# Locating the pressure at which NbAlRu2 (Heusler) reaches a target density

We want to find the pressure at which NbAlRu2 (Heusler) has a density of 9.31 g/cm³, give or take 0.01 g/cm³. The runs use PBEsol in VASP 6.6.1. For this question the available settings are 0, 1.5, 3 and 4.5 GPa. Intermediate values cannot be run.

The search begins at 3 GPa, with a result of 9.43 g/cm³. The result so far is too high, and pressure raises the density. On that basis the search continues with 0 GPa, which returns 9.32 g/cm³. With this result inside the tolerance, the search is complete. It took two runs in total.